This search finds the strain along [0001] under uniaxial stress for which the minimum direct gap of Ba2TaBiO6 (R-3) equals 2.426 eV within 0.005 eV. Calculations: PBEsol, GPAW 26.7.0. The available settings are -1, 0, +1 and +2 %. No other settings can be run.

Starting at +1 % yields 2.459 eV. The value is too high, but the direction is not yet known. A second run at +2 % gives 2.485 eV.

From the last two runs, a straight line hits the target at roughly -0.3 %. At 0 %, the closest setting, the result is 2.424 eV. This lies within the tolerance of the target. The search took three runs.